**Finding the biaxial strain in the (110) plane that gives PbTiO3 (P4mm) a chosen strain normal to the plane**

At which biaxial strain in the (110) plane does the strain normal to the plane of PbTiO3 (P4mm) come to 0.89 %, within 0.10 %? This is answered with PBEsol in Quantum ESPRESSO. The calculations cover only the settings -2, -1, +1 and +2 %.

The first run, at -1 %, gives 0.55 %. The next run uses -2 % and gives 1.15 %. This choice follows from the last result, which was too low, and from the fact that a crystal that is stretched in a plane usually gets thinner across it. The search ends without a match. -2 % and -1 % are adjacent settings, and their results bracket 0.89 %. Neither is close enough. -2 % comes closest, at 1.15 %. Between the two, a straight line crosses 0.89 % at about -1.6 %.